Among 11 indium-doped crystals, one with a change in volume per atom of 0.836 % is sought. The tolerance is 0.200 %. Candidates are calculated one after another with PBE in VASP.

The distance to the site's neighbours of each candidate is known from earlier calculations. The table lists these values.

| candidate | crystal structure | defect | mean distance to neighbours (Å) |
|---|---|---|---|
| MgZnSn2O6 | R3 | In-doped, cell of 40 atoms | 2.207 |
| Ba2AgSi3 | Fddd | In-doped, cell of 24 atoms | 2.637 |
| Ni2SiO4 | spinel | In-doped, cell of 28 atoms | 2.166 |
| SnSe | rock salt | In-doped, cell of 32 atoms | 3.036 |
| Nb6SnPb | Pm-3 | In-doped, cell of 32 atoms | 2.989 |
| Mg2Ge | antifluorite | In-doped, cell of 24 atoms | 2.832 |
| Li4ZnH3N3 | Imm2 | In-doped, cell of 44 atoms | 2.244 |
| CdTe | wurtzite | In-doped, cell of 36 atoms | 2.950 |
| MgAl | R-3m | In-doped, cell of 32 atoms | 3.109 |
| Cr2CuSe4 | spinel | In-doped, cell of 28 atoms | 2.593 |
| GaFeO3 | R32 | In-doped, cell of 40 atoms | 2.175 |

The choice of candidates is guided by earlier results. For indium-doped crystals, those with a larger distance to the site's neighbours mostly have a smaller change in volume per atom.

The first run is for In-doped Ba2AgSi3. It gives 2.536 %. The value is above the target. The next candidate should have a larger distance to the site's neighbours. In-doped CdTe has 2.950 Å, and it gives 1.081 %. A straight line through the last two results puts the target at a distance to the site's neighbours of about 3.003 Å. Among the remaining candidates, In-doped Nb6SnPb comes nearest, at 2.989 Å. It gives 0.076 %. The search ends without a match. The results so far place the wanted distance to the site's neighbours between 2.950 Å and 2.989 Å. None of the untried candidates has a distance to the site's neighbours in that range. The closest result is that of In-doped CdTe, at 1.081 %. The search used three runs in total.